Among 11 crystals of four elements, one was sought with a Debye temperature of 288.91 K, within 20.00 K. The PET-MAD-S 1.6 calculations, run in UPET, took one candidate at a time. Previous calculations supplied the starting point, namely the mean nearest-neighbour distance of each candidate, listed here.

```json
[
  {"candidate": "Mg2Cd4Te5Se", "structure": "Pmm2", "mean nearest-neighbour distance (Å)": 2.7766},
  {"candidate": "In2Ag2TeS3", "structure": "C2", "mean nearest-neighbour distance (Å)": 2.5400},
  {"candidate": "AlGaIn4Sb6", "structure": "Cm", "mean nearest-neighbour distance (Å)": 2.7540},
  {"candidate": "In4AsPN2", "structure": "P-42m", "mean nearest-neighbour distance (Å)": 2.3146},
  {"candidate": "Zr2NbCN2", "structure": "Imm2", "mean nearest-neighbour distance (Å)": 2.2543},
  {"candidate": "Li2AsPSe4", "structure": "P1", "mean nearest-neighbour distance (Å)": 2.4089},
  {"candidate": "MgGeCS", "structure": "Pmm2", "mean nearest-neighbour distance (Å)": 2.1035},
  {"candidate": "Cd5Te2SeS2", "structure": "R3m", "mean nearest-neighbour distance (Å)": 2.6281},
  {"candidate": "Hf2Ti3Mo3N8", "structure": "Pm", "mean nearest-neighbour distance (Å)": 2.1064},
  {"candidate": "Zn6TeSe3S2", "structure": "P3m1", "mean nearest-neighbour distance (Å)": 2.4125},
  {"candidate": "CsSrBrCl2", "structure": "P4mm", "mean nearest-neighbour distance (Å)": 3.0509}
]
```

Previous calculations on crystals of four elements had shown a tendency for the Debye temperature to be lower when the mean nearest-neighbour distance was larger. That tendency guided which candidate came next.

The first candidate was Li2AsPSe4, with a Debye temperature of 223.13 K.

The result fell short, so a crystal with a smaller mean nearest-neighbour distance came next. Zr2NbCN2, at 2.2543 Å, gave 635.02 K.

That was too high, so the next candidate had a larger mean nearest-neighbour distance: In4AsPN2, with 2.3146 Å. It gave 293.73 K.

This was the crystal in question, since its value lay within the tolerance of the target.